Density of HfPtSe4 (P2/m) as a function of biaxial strain in the (100) plane

The aim is to set the biaxial strain in the (100) plane so that HfPtSe4 (P2/m) reaches a density of 8.285 g/cm³, to within 0.030 g/cm³. Calculations with PBE+D3(BJ) in GPAW are used for this. We can only run the calculations at -3, -1.5, 0, +1.5 and +3 %.

We start at 0 %. The result is 8.521 g/cm³. So far the value is too high. Since stretching a crystal usually lowers its density, the search moves to +3 %. The result is 8.285 g/cm³. The result falls within the tolerance. No further runs are needed.